Identification of a crystal with a specified shear modulus among crystals that contain antimony

The shear modulus of 10 crystals that contain antimony is computed candidate by candidate at the PET-MAD-S 1.6 level in UPET 0.3.1 until a value of 27 GPa within 1 GPa is obtained. Earlier calculations provide the mean nearest-neighbour distance of every candidate, and these values are collected below.

| candidate | mean nearest-neighbour distance (Å) |
|---|---|
| Al3Ga2SbP4 (Cm) | 2.3958 |
| Ga6Sb3AsP2 (P3m1) | 2.4787 |
| Zn3Al3Sb2AsSe3 (Cm) | 2.4832 |
| CsSbSe2 (P2/c) | 2.8225 |
| AlInSbP (Cm) | 2.5071 |
| Al3In2Sb2P3 (Cm) | 2.4778 |
| ZnCdSn2Sb4 (I-4) | 2.7176 |
| Tl3SbTe3 (R3m) | 3.0522 |
| K2Sn2SbP (P3m1) | 2.9850 |
| Al5SbAs2P2 (P1) | 2.4264 |

In previous results for crystals that contain antimony, the mean nearest-neighbour distance and the shear modulus tend to move in opposite directions, so a larger mean nearest-neighbour distance is taken to indicate a lower shear modulus when candidates are selected.

For Zn3Al3Sb2AsSe3, chosen as the starting candidate, the shear modulus is found to be 30 GPa.

The result lies above the target, and the next candidate is therefore AlInSbP, whose mean nearest-neighbour distance is larger at 2.5071 Å. A value of 29 GPa is obtained.

A larger mean nearest-neighbour distance is sought next because the value is too high, and CsSbSe2, with a mean nearest-neighbour distance of 2.8225 Å, gives 4 GPa.

The result lies below the target, and the next candidate is therefore ZnCdSn2Sb4, whose mean nearest-neighbour distance is smaller at 2.7176 Å. A value of 21 GPa is obtained.

The wanted crystal could not be located among the candidates examined. It is inferred from the results and the governing rule that its mean nearest-neighbour distance lies between 2.5071 Å and 2.7176 Å, a range in which no untried candidate is found. Across the four runs performed, the closest value, 29 GPa, was computed for AlInSbP.